Calculations with PET-OMat-S+D3(BJ), run in UPET, were set up to find the biaxial strain in the (0001) plane at which the volume per atom of Sb2TeSe2 (R-3m) reached 28.187 Å³, give or take 0.010 Å³. Only a fixed set of settings was available for the simulations: 0, +1, +2 and +3 %.

The first run, at +3 %, gave 28.406 Å³. With the current value too high, the search drew on a basic fact: stretching a crystal usually gives it more volume. Following it, the next run was made at +2 % and gave 28.329 Å³.

A straight line through the last two runs reached the target at about +0.2 %. The nearest available setting was 0 %, which gave 28.187 Å³. With that, the target of 28.187 Å³ was met, and the search stopped.